## Search over biaxial strain in its plane for a chosen band gap of MoO3 (single layer)

Using revTPSS in VASP, I search for the biaxial strain in its plane that gives MoO3 (single layer) a band gap of 2.32 eV, with a tolerance of 0.02 eV. The workflow only runs at a fixed set of settings, so I can choose among -1.2, 0, +1.2 and +2.4 % and no other values.

The run at 0 % comes first and gives 2.03 eV.

This is too low. To learn which way to move, I run a second point at +2.4 %, which gives 2.33 eV. The search is complete after two runs, as the result falls within the tolerance.